### Finding the biaxial strain in the (001) plane that gives GaAlN2 (P-4m2) a target longitudinal speed of sound

Which biaxial strain in the (001) plane gives GaAlN2 (P-4m2) a longitudinal speed of sound of 8.489 km/s, to within 0.006 km/s? Runs with PBEsol in Quantum ESPRESSO 7.5 settle the question. For this task, you pick your runs from -1, -0.5, 0, +0.5 and +1 % and from nothing else.

At -1 %, the first calculation yields 8.575 km/s. The first value is too high, and the setting behind it already lies at the edge of the range. The remaining candidates all lie on one side, and -0.5 % comes next. It yields 8.552 km/s. A straight line through the last two runs reaches the target at about +0.87 %. The nearest available setting is +1 %, which gives 8.457 km/s. A straight line through the two latest points meets the target at roughly +0.49 %. At +0.5 %, the nearest setting, the result is 8.492 km/s. That meets the target within the tolerance. The search ends here, after four runs.